The lattice parameter c of AlGaAsP (Pmc2_1) as a function of pressure

This section determines the pressure at which the lattice parameter c of AlGaAsP (Pmc2_1) reaches 6.4691 Å, within 0.0030 Å. The answer is obtained from PBE+D3 calculations in GPAW 26.7.0. The available runs are restricted to the settings 0, 0.5, 1, 1.5 and 2 GPa.

Starting at 0 GPa, the calculation returns 6.5091 Å. It is known that pressure usually shortens the lattice parameters. With the present value too high, the appropriate next setting is 1 GPa, and it gives 6.4832 Å. Drawing a straight line through the two most recent results gives about 1.54 GPa for the target. The run at 1.5 GPa, the nearest available setting, gives 6.4708 Å. The result agrees with the target of 6.4691 Å within the tolerance, so no further run is needed.